Among 10 crystals that contain nitrogen, we look for one that reaches a minimum direct gap of 2.02 eV, within 0.07 eV, calculating each candidate with PBE in CP2K.

We know the mean nearest-neighbour distance of each candidate from earlier calculations, and the table shows these values.

| candidate | structure | mean nearest-neighbour distance (Å) |
|---|---|---|
| Sc2GaInN4 | P3m1 | 2.069 |
| Al2InBN4 | P-42m | 1.789 |
| ScAl2Ga3N6 | P3m1 | 1.955 |
| Ga2B3P2N3 | Cm | 1.735 |
| Al7As2P3N2 | Imm2 | 2.230 |
| ZnAl2SnN4 | Pm | 1.937 |
| Y2AlGa2N5 | I-4m2 | 2.050 |
| Ba3BiN | P6_3/mmc | 2.970 |
| NaTaN2 | R-3m | 2.211 |
| Ba2Hf2N3Cl3 | P-4m2 | 2.462 |

Among crystals that contain nitrogen, a larger mean nearest-neighbour distance mostly goes with a smaller minimum direct gap, as earlier results show. The search uses this to choose its candidates.

The first candidate, ScAl2Ga3N6, gives 2.43 eV. The result lies above the target. We therefore turn to NaTaN2, whose mean nearest-neighbour distance of 2.211 Å is larger, and obtain 2.05 eV. That matches the target of 2.02 eV, and the search stops after two runs.